**Locating a chosen Debye temperature within crystals that contain niobium**

The aim of this search is a Debye temperature of 171.00 K within 20.00 K among 12 crystals that contain niobium. The Debye temperature of each candidate was calculated individually with PET-OMat-S in UPET. The volume per atom of each candidate is known from earlier calculations and is listed below.

| candidate | structure | volume per atom (Å³) |
|---|---|---|
| TaNbSi2 | Pmmm | 15.9 |
| YHfNbAl | Pmm2 | 21.7 |
| Nb2Mo2Se5S | Pm | 19.6 |
| NbV2Ga | Ama2 | 15.1 |
| TaNbP8 | P4/mmm | 17.0 |
| Nb3MoN4 | Pmm2 | 10.9 |
| ZrTi2NbSi6Ge2 | C2 | 15.5 |
| TaNbMo2P4 | Imm2 | 15.2 |
| Ta3Nb2Ru5 | P2/m | 16.1 |
| ZrNb2CN2 | I4/mmm | 11.6 |
| HfNb | P2_1/m | 20.2 |
| NbSi2 | P6_422 | 14.8 |

Earlier results for crystals that contain niobium show that those with a larger volume per atom mostly have a lower Debye temperature. I used this to guide the choice of the next candidate.

Starting with Ta3Nb2Ru5, I obtain 345.09 K.

Because this is too high, I picked Nb2Mo2Se5S next, with a larger volume per atom (19.6 Å³). The calculation yields 282.04 K.

To bring the result down, I turned to YHfNbAl, which has a larger volume per atom of 21.7 Å³. Its result is 162.78 K.

That is within the tolerance of the target, and I stopped the search at this crystal.